Finding the strain along [010] under uniaxial stress that gives MnCu3 (Cmmm) a target transverse strain

Calculations with SevenNet-0 in SevenNet 0.13.0 are used to find the strain along [010] under uniaxial stress at which MnCu3 (Cmmm) has a transverse strain of 0.67 %, within 0.09 %. Only the settings -1.5, -0.75, +0.75 and +1.5 % are supported for runs.

A first calculation at +0.75 % gives -0.45 %.

-0.75 % is chosen next because the value is too low and a crystal that is stretched in one direction usually shrinks across it. The calculation returns 0.47 %.

The result moved toward the target but fell short, so the next run is at -1.5 %, further on. It gives 0.94 %.

Between -1.5 % and -0.75 % the result passes the target of 0.67 %, but both values stay outside the tolerance and no further setting is available. The best result is 0.47 %, at -0.75 %. A straight line through the two results reaches the target at about -1.07 %.

All runs from the steps above are collected in the following table in chronological order.

<table>
<tr><th>strain (%)</th><th>transverse strain (%)</th></tr>
<tr><td>0.75</td><td>-0.45</td></tr>
<tr><td>-0.75</td><td>0.47</td></tr>
<tr><td>-1.5</td><td>0.94</td></tr>
</table>